Calculations with HSE06 in VASP 6.6.1 were used to establish at which biaxial strain in the (001) plane the density of MgAuSb (half-Heusler) comes to 8.331 g/cm³, with a tolerance of 0.010 g/cm³. Of all conceivable settings, runs are possible only at -2, -1, 0, +1 and +2 %.

The first setting tested was 0 %, giving 8.427 g/cm³. As the result is too high and stretching a crystal usually lowers its density, the search was moved accordingly. With +1 %, 8.364 g/cm³ was obtained. This moved towards the target without reaching it. Continuing in the same direction, +2 % gave 8.306 g/cm³. Neither +1 % nor +2 % gives a result within the tolerance of the target, although 8.331 g/cm³ lies between the two. No further settings are available between them. The best result is 8.306 g/cm³, obtained with +2 %, and the target corresponds to about +1.6 % on a straight line between the two results.

For reference, the runs described above are tabulated below in order of execution.

```
strain (%)  density (g/cm³)
0                     8.427
1                     8.364
2                     8.306
```